### Which of the crystals that contain tin has the wanted band gap

We search 12 crystals that contain tin for one with a band gap of 1.44 eV, within 0.10 eV. Each candidate is calculated separately with PBE+D3(BJ) in CP2K 2026.2. All crystal structures had been relaxed with PBE before these calculations.

We already have the mean atomic mass for each crystal, listed below.

```
candidate,structure,mean atomic mass (u)
SrSnO3,P4/mbm,50.87
MgCdSn2O6,R3,47.01
SiGe7Sn2C10,C2,44.70
Al4Si2GeSnO14,Cm,26.34
CuAgSn,I4/mmm,96.71
Mg4SiSnO8,F-43m,26.57
InAu2SnSb2,R3m,145.16
Cu2AgSn,Heusler,88.42
SrSnO3,Pnma,50.87
Cu3AuSn4,P-3m1,107.81
SnC,wurtzite,65.36
SrSnO3,cubic perovskite,50.87
```

Earlier results show a trend for crystals that contain tin. A higher mean atomic mass usually comes with a smaller band gap. We choose candidates with this in mind.

We calculate Mg4SiSnO8 first and get 3.07 eV.

Too high. Next is Cu2AgSn, whose mean atomic mass is higher, at 88.42 u. The result is 0.00 eV.

Fitting a straight line to the last two results points to about 59.41 u in mean atomic mass. Among those left, SnC is nearest with 65.36 u. Its result is 1.45 eV.

This crystal is the one we were looking for.